Using HISS in the unnamed plane-wave code, I calculate the bulk modulus of 10 crystals that contain carbon one at a time until one gives 277.56 GPa within 10.00 GPa.

For each candidate, the volume per atom is available from earlier calculations:

| candidate | structure | volume per atom (Å³) |
|---|---|---|
| Y2C3N6 | C2/m | 12.608 |
| Y2C | R-3m | 23.050 |
| Lu2C | R-3m | 20.893 |
| ZrTa2SiC4 | P3m1 | 13.453 |
| HfTa2SiC4 | P3m1 | 13.357 |
| Ti2VC3 | Immm | 9.377 |
| TaV3C4 | Pm-3m | 9.256 |
| Mg2Sc6C | Fm-3m | 21.900 |
| Ta3VC4 | Pm-3m | 10.436 |
| HfTi2C3 | Immm | 10.780 |

I chose candidates with this in mind: among crystals that contain carbon, earlier results show that the bulk modulus is mostly lower where the volume per atom is larger. Starting with Ti2VC3, I obtain a bulk modulus of 316.81 GPa. To bring the value down, I pick HfTi2C3, with a larger volume per atom (10.780 Å³), and get 273.32 GPa. With this result, the search is complete. This is the crystal I was after.